Among 13 crystals of space group R3m that contain tin, we seek one whose maximum zone-centre phonon frequency without LO shift is 239.1 cm⁻¹ within 20.0 cm⁻¹, calculating candidates one by one with MACE-MPA-0 in MACE. The table below lists the mean nearest-neighbour distance of each candidate, taken from calculations carried out previously.

```json
[
  {"candidate": "Ni3Ag3Sn2", "mean nearest-neighbour distance (Å)": 2.678},
  {"candidate": "Zr2Si3Sn2C3", "mean nearest-neighbour distance (Å)": 2.131},
  {"candidate": "Zr2AuIrSn2", "mean nearest-neighbour distance (Å)": 2.734},
  {"candidate": "TiSnPb2O6", "mean nearest-neighbour distance (Å)": 2.089},
  {"candidate": "Hf2Si3Sn2C3", "mean nearest-neighbour distance (Å)": 2.182},
  {"candidate": "CaSnO2", "mean nearest-neighbour distance (Å)": 2.204},
  {"candidate": "Ti2Si3Sn2C3", "mean nearest-neighbour distance (Å)": 2.133},
  {"candidate": "Si2Sn3", "mean nearest-neighbour distance (Å)": 2.584},
  {"candidate": "Zr2CoAuSn2", "mean nearest-neighbour distance (Å)": 2.634},
  {"candidate": "SrZrAg2Sn2", "mean nearest-neighbour distance (Å)": 2.863},
  {"candidate": "InAu2Sn2Pb", "mean nearest-neighbour distance (Å)": 2.924},
  {"candidate": "CdSnO3", "mean nearest-neighbour distance (Å)": 2.172},
  {"candidate": "Ge4Sn", "mean nearest-neighbour distance (Å)": 2.509}
]
```

Among crystals of space group R3m that contain tin, a larger mean nearest-neighbour distance has generally gone together with a lower maximum zone-centre phonon frequency without LO shift in earlier results. The search makes use of this.

The calculation for Si2Sn3, the first candidate, yields 364.8 cm⁻¹. As the result exceeds the target, the next candidate should have a larger mean nearest-neighbour distance. Ni3Ag3Sn2, with 2.678 Å, yields 177.4 cm⁻¹. Joining the last two results by a straight line suggests a mean nearest-neighbour distance near 2.647 Å. Among those left, Zr2CoAuSn2 (2.634 Å) is the nearest and gives 231.5 cm⁻¹. The result agrees with the target of 239.1 cm⁻¹ to within the tolerance, so this crystal is the one required.